**Matching a target bulk modulus within crystals of space group Pm that contain germanium**

Using PET-OMat-S in UPET 0.3.1, I calculate the bulk modulus of 15 crystals of space group Pm that contain germanium one at a time until one reaches 166 GPa within 2 GPa. The table gives the volume per atom of each candidate, taken from earlier calculations.

| candidate | volume per atom (Å³) |
|---|---|
| TiNiWMoGe8 | 16.288 |
| NiPd3Si3Ge | 14.756 |
| Ni3Pt5Si6Ge2 | 14.589 |
| Co4SiGe3 | 12.904 |
| HfTiSiGe | 16.737 |
| Pd2Pt2Si3Ge | 15.616 |
| Co2Pd4SiGe2 | 14.252 |
| Co2PdPtGe4 | 15.058 |
| Co3NiSi2Ge2 | 12.621 |
| Pd4Ir4Si5Ge3 | 15.361 |
| SiGeSn4N8 | 15.189 |
| Zr2Ti2Si3Ge | 16.759 |
| Pd3PtGe4 | 16.706 |
| Co3PtSi3Ge | 13.050 |
| CoNi2Si2Ge | 12.049 |

Earlier results for crystals of space group Pm that contain germanium show that those with a larger volume per atom mostly have a smaller value of bulk modulus. I use this to choose the next candidate.

I start with Co4SiGe3, which gives 157 GPa.

Since this falls short, the next candidate should have a smaller volume per atom. I choose CoNi2Si2Ge, at 12.049 Å³, and get 167 GPa.

The result lies within the tolerance, so this crystal is the one sought.